### Mean nearest-neighbour distance of WMoPb2O8 (I-4) as a function of strain along [110] under uniaxial stress

The question addressed here is at which strain along [110] under uniaxial stress the mean nearest-neighbour distance of WMoPb2O8 (I-4) comes to 1.9150 Å, allowing a deviation of 0.0004 Å. Calculations with PBEsol, run in VASP, are used to answer it. The settings available for runs are -3, -2, -1 and 0 %, and each run uses exactly one of them.

A first calculation at −2 % returns 1.9191 Å. The value so far was too high, and since stretching a crystal usually moves its atoms apart, the search moved to −3 %, which gave 1.9149 Å. This meets the target of 1.9150 Å within the tolerance, and the search stopped after two runs in total.